A screen of films with (11-20) faces that contain arsenic by ionisation energy

Which of 13 films with (11-20) faces that contain arsenic has an ionisation energy of 5.199 eV, within 0.100 eV? The ionisation energy is calculated for one candidate at a time. The calculations use PBEsol in SIESTA 5.4.2. The structures came from an earlier relaxation. That relaxation used r2SCAN. The band gap of every candidate is known from earlier calculations. Here they are.

```json
[
  {"candidate": "Al3GaBiAs3(11-20)", "crystal structure": "R3m", "film": "8.3 Å", "band gap (eV)": 0.8},
  {"candidate": "BaHfAs2(11-20)", "crystal structure": "R-3m", "film": "8.0 Å", "band gap (eV)": 0.3},
  {"candidate": "GaIn4As5(11-20)", "crystal structure": "R3m", "film": "8.5 Å", "band gap (eV)": 1.0},
  {"candidate": "Ga2In3Sb2As3(11-20)", "crystal structure": "R3m", "film": "4.3 Å", "band gap (eV)": 1.4},
  {"candidate": "KAsF6(11-20)", "crystal structure": "R-3", "film": "7.4 Å", "band gap (eV)": 5.5},
  {"candidate": "Ga3AlAs4(11-20)", "crystal structure": "P3m1", "film": "4.0 Å", "band gap (eV)": 1.9},
  {"candidate": "Cs4CdAsP(11-20)", "crystal structure": "R3m", "film": "15.5 Å", "band gap (eV)": 0.5},
  {"candidate": "Al4Sb3As(11-20)", "crystal structure": "R3m", "film": "4.3 Å", "band gap (eV)": 1.6},
  {"candidate": "AlGaInAs3(11-20)", "crystal structure": "P3m1", "film": "4.2 Å", "band gap (eV)": 1.8},
  {"candidate": "In3AsPN(11-20)", "crystal structure": "P3m1", "film": "6.0 Å", "band gap (eV)": 0.5},
  {"candidate": "Ga4BSb2As3(11-20)", "crystal structure": "R3m", "film": "8.0 Å", "band gap (eV)": 0.6},
  {"candidate": "In3AsP2(11-20)", "crystal structure": "P3m1", "film": "8.4 Å", "band gap (eV)": 1.3},
  {"candidate": "Tl3AsSe3(11-20)", "crystal structure": "R3m", "film": "9.8 Å", "band gap (eV)": 1.2}
]
```

Earlier results for films with (11-20) faces that contain arsenic show a trend. Those with a larger band gap mostly have a higher ionisation energy. This guides the choice. The first calculation is for KAsF6(11-20). It gives an ionisation energy of 9.301 eV. The result is above the target. A crystal with a smaller band gap is needed. Ga3AlAs4(11-20) has a band gap of 1.9 eV, and it gives 5.525 eV. Use a straight line through the two latest results. It suggests a band gap of about 1.6 eV. The nearest candidate left is Al4Sb3As(11-20), at 1.6 eV. It gives 5.183 eV. This crystal meets the target of 5.199 eV. The search is complete.